# AlB2PN2 (Cm): setting the lattice parameter b by share of N replaced by O

The question is which share of N replaced by O brings the lattice parameter b of AlB2PN2 (Cm) to 2.8900 Å, within 0.0004 Å. Calculations with r2SCAN+D3(BJ) in the unnamed plane-wave code answer it. The set of possible settings is limited to 0, 5, 8.33 and 12.5 %.

The first run, at 0 %, gives 2.8980 Å. The first setting lay at the edge of the range. The resulting value was too high. The search could only continue in one direction. It continued with 5 %. The value there is 2.8932 Å. The linear estimate from the last two runs is about 8.3 %. The closest setting on offer is 8.33 %. The result is 2.8909 Å. The last step went the right way, but not far enough. The next run goes further, to 12.5 %. It gives 2.8889 Å. The search finds no suitable setting. 8.33 % and 12.5 % are adjacent, and 2.8900 Å lies between their results. Both miss the tolerance. The best of the two is 8.33 %, at 2.8909 Å. A linear estimate places the target at about 10.2 %.